Finding the biaxial strain in the (001) plane at which FeCo3 (Pmm2) reaches a target in-plane stress

Here the biaxial strain in the (001) plane is varied until the in-plane stress of FeCo3 (Pmm2) comes to -3.52 GPa, allowing 0.30 GPa either way. Each run is a PBEsol calculation in GPAW 26.7.0. Of all the settings one might want, only -1, -0.5, +0.5 and +1 % can actually be computed.

The first calculation is at -0.5 % and yields -1.71 GPa. The value so far is too high. Since more stretching needs more tensile stress, the next setting to try is -1 %, which gives -3.52 GPa. That counts as a match for the target, and the search is finished after two runs.